The question was which of 15 crystals of space group I4/mcm has a volume per atom of 15.830 Å³, within 0.500 Å³. We calculated the volume per atom for one candidate at a time with PBEsol in VASP.

The mean atomic mass was already known for every candidate and is listed below.

| candidate | mean atomic mass (u) |
|---|---|
| Al2Cu | 39.17 |
| Ti2Ni | 51.48 |
| Ti2Rh | 66.21 |
| CoMo2 | 83.61 |
| FeSi2 | 37.34 |
| Y5Ni2Bi | 96.36 |
| TiZnO3 | 32.25 |
| Sc2Co | 49.62 |
| InTlSe2 | 119.29 |
| Y5Pd2Bi | 108.29 |
| WSb2 | 142.45 |
| WAs2 | 111.23 |
| Hf2Ni | 138.56 |
| InTlS2 | 95.83 |
| WBi2 | 200.60 |

Earlier results for crystals of space group I4/mcm showed that those with a higher mean atomic mass mostly have a larger volume per atom. This guided the choice of candidates.

1. A first calculation for Ti2Ni gave 14.312 Å³.
2. Since the result was too low, we chose Ti2Rh, with a higher mean atomic mass (66.21 u). Its result was 15.938 Å³.

It was within the tolerance, so this crystal was the one sought and the search stopped.